Which of 14 crystals of space group P6/mmm has an elastic constant C33 of 385.81 GPa, within 10.00 GPa? The elastic constant C33 is calculated with MACE-MPA-0 in MACE 0.3.16, one candidate at a time.

Earlier calculations give the formation energy of each candidate, as listed below.

```
candidate   formation energy (eV/atom)
YCo3Ir2                          −0.20
MnIrGe2                          −0.07
NbRh6Ge6                         −0.39
ThNi2                            −0.43
CoCu2Ag                           0.54
In2Ni3Ag                          0.03
YSc3B8                           −0.76
MgGa6Ir6                         −0.27
SrSi2                            −0.32
ScFe5                            −0.06
CeYIr6B4                         −0.68
KFe2Hg9                           0.18
TaB2                             −0.67
Cs2Zn3SeN2                       −0.14
```

Earlier results for crystals of space group P6/mmm link formation energy and elastic constant C33: where the formation energy is higher, the elastic constant C33 is mostly lower. This rule guides the search.

1. Calculated first, Cs2Zn3SeN2 gives an elastic constant C33 of 31.69 GPa.
2. Since the value is too low, YSc3B8 follows, with its lower formation energy of −0.76 eV/atom. The result is 378.19 GPa.

This crystal is the one that was looked for, so the search ends here.